Search over biaxial strain in the (001) plane for a prescribed in-plane stress in ZnHgSeS (Pmm2)

Target: an in-plane stress of -0.9 GPa (tolerance 0.2 GPa) for ZnHgSeS (Pmm2), adjusted through the biaxial strain in the (001) plane. Method: r2SCAN, GPAW. Calculations are available only at -3, -1.5, +1.5 and +3 %.

A first run was made at -3 %. It gives -2.0 GPa.

Because more stretching needs more tensile stress and the present value is too low, setting -1.5 % was taken next. It gave -0.9 GPa.

The result agrees with the target of -0.9 GPa within the tolerance, so no further runs were made.